### Search over biaxial strain in the (0001) plane for a wanted minimum direct gap of Al5GaN6 (P31m)

Using Quantum ESPRESSO with PBE+D3(BJ), the search determines the biaxial strain in the (0001) plane at which the minimum direct gap of Al5GaN6 (P31m) equals 3.455 eV, within a tolerance of 0.020 eV. Before these calculations, the crystal structures had been relaxed with a different method, PBEsol. The available settings are -0.8, 0, +0.8 and +1.6 %, and runs at any other setting are not possible.

The first run, at 0 %, gives 3.768 eV. As the result is too high and the direction of change is not yet known, the workflow tries -0.8 % next and obtains 3.920 eV.

A straight line through the last two runs reaches the target at about +1.65 %. The nearest available setting is +1.6 %, which gives 3.466 eV. This meets the target within the allowed tolerance, and the search ends with three runs in total.